Aim: among 10 crystals of space group Fdd2, find one with a band gap of 1.5 eV, within 0.2 eV. Candidates are calculated one by one with HSE06@PBE in GPAW 26.7.0. Crystal structures were relaxed with PBE before these calculations.

Below are the candidates and their already known mean atomic mass.

<table>
<tr><th>candidate</th><th>mean atomic mass (u)</th></tr>
<tr><td>GeSe2</td><td>76.9</td></tr>
<tr><td>Ba6SiGeI4</td><td>119.4</td></tr>
<tr><td>RbPH2O4</td><td>22.8</td></tr>
<tr><td>GeS2</td><td>45.6</td></tr>
<tr><td>Bi2O3</td><td>93.2</td></tr>
<tr><td>Ag2O3</td><td>52.7</td></tr>
<tr><td>In2TeS</td><td>97.3</td></tr>
<tr><td>Au2O3</td><td>88.4</td></tr>
<tr><td>Al2O3</td><td>20.4</td></tr>
<tr><td>PtF4</td><td>54.2</td></tr>
</table>

Earlier results suggest a rule for crystals of space group Fdd2. Those with a higher mean atomic mass mostly show a smaller band gap, and the next candidate is picked accordingly.

First candidate: Al2O3. It gives 6.2 eV. Above the target, so the search moves to a higher mean atomic mass. In2TeS, with 97.3 u, gives 1.5 eV. This crystal is the one sought. The search is complete after two runs.